For Mo (bcc), the biaxial strain in the (001) plane is varied until the basal-plane product of resistivity and mean free path is within 0.02 ×10⁻¹⁶ Ω m² of 5.79 ×10⁻¹⁶ Ω m². The runs use PBEsol in the unnamed plane-wave code. The available settings are limited to -1.6, -0.8, +0.8 and +1.6 %.

Starting at −1.6 %, the result is 5.72 ×10⁻¹⁶ Ω m².

Starting from an extreme setting gave a value that is too low. That leaves settings on one side only, and the next run, with +0.8 %, gives 6.02 ×10⁻¹⁶ Ω m².

A linear estimate based on the last two runs gives roughly −1.04 %. The next run uses −0.8 %, nearest to that, and yields 5.79 ×10⁻¹⁶ Ω m².

This run is within the tolerance. No further settings are tried.